Screening crystals that contain silicon for a specified effective hole mass

The question in this section is which of 15 crystals that contain silicon has an effective hole mass of 1.12 mₑ, to within 0.09 mₑ. The effective hole mass was calculated one candidate at a time with LAK in VASP.

The table below lists the band gap of each candidate, taken from earlier calculations.

```
candidate   structure  band gap (eV)
Si3GeO8            P2          5.211
HfSiC2           P3m1          1.440
Zr2SiGeO8        Imm2          3.124
HfSi2SnO8        Immm          3.602
HfSi2GeO8        Immm          3.337
SiSnC2            R3m          1.660
Si2GeSnO8        Immm          3.436
HfSiGe2O8        Immm          3.386
HfSi2SnO8       I-4m2          3.858
HfTiSi2O8        Immm          1.924
TiSiO4           Cmmm          1.609
Sr2CdSi2O7    P-42_1m          3.952
Hf2TiSiO8       I-4m2          4.184
SiGeSn2O8        Imm2          2.708
Si3Ge5            R3m          1.089
```

In earlier results for crystals that contain silicon, the band gap and the effective hole mass mostly rise together, with a larger band gap going with a larger effective hole mass, and this guided the choice.

1. First, HfSiGe2O8 was calculated, and the result is 1.62 mₑ.
2. The value is above the target, so the next candidate has a smaller band gap. This is SiGeSn2O8 (2.708 eV), which gives 1.44 mₑ.
3. The last two results give a linear estimate of about 1.503 eV for the band gap. Among those left, HfSiC2 comes nearest at 1.440 eV, and its result is 1.04 mₑ.

As this falls within the tolerance, this crystal is the one sought, and no further crystals were examined.